Sought is the biaxial strain in the (0001) plane at which MgScGaO4 (R3m) has a mean nearest-neighbour distance of 1.9707 Å (within 0.0009 Å). Calculations with PBEsol in VASP are used for this. Only the settings -1.5, 0, +1.5 and +3 % can be used for the runs.

The first run is made at +1.5 %, and 1.9765 Å is obtained. It is known that stretching a crystal usually moves its atoms apart. With the current value too high, the search was therefore moved to -1.5 %, which gave 1.9593 Å. Linear estimation from the last two runs points to about +0.5 %, so 0 % is used as the nearest setting. This yields 1.9710 Å. This result is accepted, as it falls within the tolerance of the target. The search required three runs.